In this protocol the degree of spin polarisation near the Fermi level of 12 crystals of three elements is calculated one crystal after the other with PBE in CP2K until one of them reaches 46 % within 3 %. The geometries entering the calculations had been obtained earlier by relaxation with LDA.

The candidates are listed below together with their mean atomic mass, which is known beforehand.

| candidate | structure | mean atomic mass (u) |
|---|---|---|
| FeCoNi2 | Cm | 58.0 |
| Fe3Co4Pt | I4/mmm | 74.8 |
| Fe2Co2Pt | I4mm | 84.9 |
| Ta2MnFe | P4/mmm | 118.2 |
| CoWAs | P4/nmm | 105.9 |
| HfTa2Fe | P4/mmm | 149.1 |
| CrCoAs | P4/nmm | 62.0 |
| Fe2CoCu | Pmmm | 58.5 |
| Fe3Ni3Pt2 | P4mm | 91.7 |
| Fe2SiO4 | I-42m | 29.1 |
| Fe3Ni4Pt | I4/mmm | 74.7 |
| CrCuSe2 | R3m | 68.4 |

In earlier results for crystals of three elements, those with a higher mean atomic mass have mostly shown a lower degree of spin polarisation near the Fermi level, and the selection of candidates relies on this. We begin with Fe3Ni4Pt, and the calculation gives 55 %. Since the result lies above the target, we turn to a crystal with a higher mean atomic mass, namely Fe2Co2Pt at 84.9 u. It gives 44 %. This crystal thus meets the target within the tolerance, which concludes the search after two runs.